Exercise: setting the mean nearest-neighbour distance of PbTe (rock salt) by changing the share of Te replaced by S

The goal is to find the share of Te replaced by S that brings the mean nearest-neighbour distance of PbTe (rock salt) to 3.0572 Å, with a tolerance of 0.0100 Å. Each run is an LDA calculation in CP2K. The settings you can choose from are 0, 25, 50, 75 and 100 %, and nothing in between can be run.

The calculation at 0 % comes out at 3.1762 Å. With 50 %, the next run gives 3.0517 Å. This is the only direction left, because the first run used the last setting at one end of the range and its value was too high. We are within the tolerance now, so the search stops here after two runs.